A search over thickness of a film with (100) faces for a chosen surface energy of InAlN2 (Pna2_1)

The aim was to find the thickness of a film with (100) faces at which the surface energy of InAlN2 (Pna2_1) reached 1.583 J/m², within 0.002 J/m². This was done with PBE calculations in Quantum ESPRESSO. Only the settings 5.8, 8.6, 11.5 and 14.4 Å were available for the runs.

At 11.5 Å, the first run gave 1.578 J/m². The value lay below the target, but one run did not indicate the direction of change. A second run at 14.4 Å gave 1.583 J/m². This was within the tolerance, and the search ended there.